### Finding a target mean nearest-neighbour distance for AlGa3P4 (R3m) by varying the pressure

Our question is simple to state: what pressure brings the mean nearest-neighbour distance of AlGa3P4 (R3m) to 2.3688 Å, to within 0.0030 Å? Calculations with PBE in VASP 6.6.1 will tell us. Runs are available at 0, 1.5, 3, 4.5 and 6 GPa and at no other settings.

We start at 0 GPa and get 2.3825 Å. The result is too high, and pressure usually brings the atoms closer together. Following that, we choose 1.5 GPa for the next run and obtain 2.3679 Å. This lies within the tolerance, so we are done.